Search for the biaxial strain in the (100) plane that gives NaLiMg2F6 (Amm2) a target density

The question is at which biaxial strain in the (100) plane the density of NaLiMg2F6 (Amm2) reaches 3.11 g/cm³, within 0.01 g/cm³. Calculations with PBEsol+D3 in SIESTA answer it. No runs can be made at settings other than -2, -1, 0, +1 and +2 %.

The search starts at 0 %. The result is 3.07 g/cm³. The current value is too low. It is known that stretching a crystal usually lowers its density. The next setting is chosen on that basis. The run uses -2 %. It gives 3.17 g/cm³. A linear estimate from the last two runs gives about -0.8 %. The closest setting available is -1 %. The run there gives 3.12 g/cm³. The tolerance is met. The search concludes with three runs in total.